Among 12 crystals that contain titanium, we look for one whose mean nearest-neighbour distance comes to 2.63 Å within 0.03 Å, calculating the mean nearest-neighbour distance with PBEsol in GPAW for one candidate after another.

The table below lists the mean atomic mass, already known, for each of the candidates.

| candidate | mean atomic mass (u) |
|---|---|
| TiSiC2 (P6_3mc) | 25.0 |
| HfTi2MoSi4 (Pm) | 60.3 |
| TiNbAl3IrRu4 (Amm2) | 81.8 |
| Ti3NbSi8 (Pmm2) | 38.4 |
| TiTaSi4 (Amm2) | 56.9 |
| HfTiO4 (P6_3) | 48.4 |
| ZrTiCN (P4/mmm) | 41.3 |
| TiMoN2 (P6_3/mmc) | 43.0 |
| Ti3CN2 (P-3m1) | 30.6 |
| MgTiBi2S6 (R3) | 68.2 |
| ZrTiVN3 (P3m1) | 38.7 |
| ScTiPt2 (Amm2) | 120.7 |

The candidates are chosen with a rule drawn from earlier results for crystals that contain titanium, in which those with a higher mean atomic mass have mostly shown a larger mean nearest-neighbour distance. Taking MgTiBi2S6 as the first candidate, we obtain a mean nearest-neighbour distance of 2.50 Å. Being too low, this points towards a higher mean atomic mass. The candidate TiNbAl3IrRu4, with a mean atomic mass of 81.8 u, gives 2.56 Å. The value is below the target, and the next candidate is therefore ScTiPt2, whose mean atomic mass of 120.7 u is higher. Its result is 2.64 Å. This meets the target 2.63 Å within the tolerance, and the search among the crystals concludes after three runs.